### Adjusting biaxial strain in the (001) plane to obtain a given mean nearest-neighbour distance for FeCo2Ni (P4/mmm)

Calculations with EAM, run in LAMMPS 22 Jul 2025, are used to locate the biaxial strain in the (001) plane at which the mean nearest-neighbour distance of FeCo2Ni (P4/mmm) comes to 2.4699 Å, with a tolerance of 0.0020 Å. Calculations are available at 0, +1.2, +2.4 and +3.6 % and at no other settings.

At 0 %, the starting point, the result is 2.5028 Å.
The first run was placed at one end of the range of settings, and its result came out too high. Only settings on one side are left to try, so the search moves to +2.4 %, which gives 2.4825 Å.
According to a straight line through the two most recent results, the target lies at about +3.9 %. Since the nearest setting available is +3.6 %, the next run is made there and gives 2.4710 Å.
Here the result agrees with the target of 2.4699 Å to within the tolerance, and the search closes after three runs.